To find the thickness of a film with (11-20) faces at which GePb2C (R3m) attains a work function of 4.167 eV, within 0.004 eV, we performed a series of r2SCAN+SOC calculations with VASP. The structures entering the calculations were taken from an earlier relaxation with PBEsol. Since runs are possible only at 4.9, 6.6, 8.2 and 9.9 Å, the answer is restricted to these values.

The search started from 9.9 Å, which gives a value of 4.025 eV. With the first run at the edge of the range giving too low a value, the search could continue in one direction only, and the run at 8.2 Å then gave 4.034 eV. The last step moved the value in the right direction but not far enough, so we continued to 6.6 Å, which gives 4.170 eV. This value lies within the tolerance, so the search was complete after three runs.